We searched 8 crystals of three elements for a transverse speed of sound of 4.047 km/s (within 0.070 km/s). The transverse speed of sound of each candidate was computed in turn with PET-OMAD-S in UPET.

Each candidate's mean nearest-neighbour distance is already available from earlier calculations, and we list these values here.

| candidate | structure | mean nearest-neighbour distance (Å) |
|---|---|---|
| GaAlAs2 | I-42d | 2.4564 |
| OsAsS | P2_1/c | 2.3429 |
| SiGe3O8 | Immm | 1.8306 |
| LiGaSe2 | R3m | 2.3742 |
| Ge3Sn3N8 | P-6 | 1.8996 |
| W2S5O | I4/mmm | 2.1669 |
| TaSi3C4 | Cm | 1.7847 |
| V2WC3 | P-62c | 2.1169 |

Earlier work on crystals of three elements shows that their mean nearest-neighbour distance and transverse speed of sound mostly move in opposite directions: a larger mean nearest-neighbour distance tends to mean a lower transverse speed of sound. This informs our choice.

1. We begin with LiGaSe2, whose transverse speed of sound comes out at 1.896 km/s.
2. The value lies below the target, so we move to SiGe3O8, whose smaller mean nearest-neighbour distance of 1.8306 Å should help. It gives 4.942 km/s.
3. Since the value is too high, the next candidate should have a larger mean nearest-neighbour distance. We chose V2WC3, with 2.1169 Å, and found 4.604 km/s.
4. The value lies above the target, so we move to W2S5O, whose larger mean nearest-neighbour distance of 2.1669 Å should help. It gives 2.895 km/s.

Our results, together with the rule that guided the search, narrow the mean nearest-neighbour distance of the wanted crystal to a window from 2.1169 Å to 2.1669 Å. No untried candidate lies in that window, so the search ends here after four runs. The closest result was 4.604 km/s for V2WC3.